## Finding the biaxial strain in the (0001) plane that gives AlN (wurtzite) a chosen band gap

For AlN (wurtzite), we look for the biaxial strain in the (0001) plane that brings the band gap to 3.596 eV, allowing a tolerance of 0.060 eV. Each run is a PBE calculation in CP2K 2026.2. Calculations can be run only at the settings 0, +1.5, +3 and +4.5 %.

At 0 %, the first calculation yields 4.318 eV.

Too high at the first, end-of-range setting. That leaves settings on one side only. The next, +1.5 %, gives 4.008 eV.

A linear estimate from the last two runs points to about +3.5 %. The nearest setting we can use is +3 %, and it gives 3.703 eV.

The direction was right, but the target is not yet reached. Going on to +4.5 %, we obtain 3.411 eV.

The search ends without a matching setting. The settings +3 % and +4.5 % are neighbours, and the target of 3.596 eV lies between their results, but neither result falls within the tolerance. The closer of the two is +3 %, with 3.703 eV. A straight line between the two results would reach the target at about +3.5 %.

To close, the runs are set out below in the sequence in which they were done.

```
strain (%)  band gap (eV)
0                   4.318
1.5                 4.008
3                   3.703
4.5                 3.411
```